### The strain along [110] under uniaxial stress that gives Cs2LiInCl6 (P4/mmm) a chosen minimum direct gap

The target is a minimum direct gap of 1.114 eV for Cs2LiInCl6 (P4/mmm), within 0.007 eV. The setting to vary is strain along [110] under uniaxial stress. Each run uses PBEsol in GPAW 26.7.0. The settings at which a calculation may be performed are restricted to 0, +1.2, +2.4 and +3.6 %.

The first run is at 0 %. It gives 1.259 eV. An end setting was tried first, and the value was too high. The remaining settings all lie on one side of it. Next comes +1.2 %, which gives 1.211 eV. A linear estimate from the last two runs points to about +3.6 %. The run at +3.6 % is the nearest possible. Its value is 1.115 eV. This is within the tolerance. The search ends here.

The table shows each run in turn. The first row is the first run made.

| strain (%) | minimum direct gap (eV) |
|---|---|
| 0 | 1.259 |
| 1.2 | 1.211 |
| 3.6 | 1.115 |